The biaxial strain in the (111) plane is varied until the minimum direct gap of MgTe2 (Pa-3), calculated with revPBE in ABINIT, lies within 0.004 eV of 1.189 eV. The crystal structures come from an earlier relaxation with PBE. The choice is limited to -1.5, -0.75, 0, +0.75 and +1.5 %, since runs are possible only there.

At −0.75 %, the first run gives 1.127 eV.

This is too low, and one run does not show which way to go, so a second run follows at +0.75 %. It gives 1.169 eV.

By a straight line through the last two points the target lies at about +1.46 %. The run at +1.5 %, nearest to it, gives 1.190 eV.

The target is reached at +1.5 %, where the value is 1.190 eV.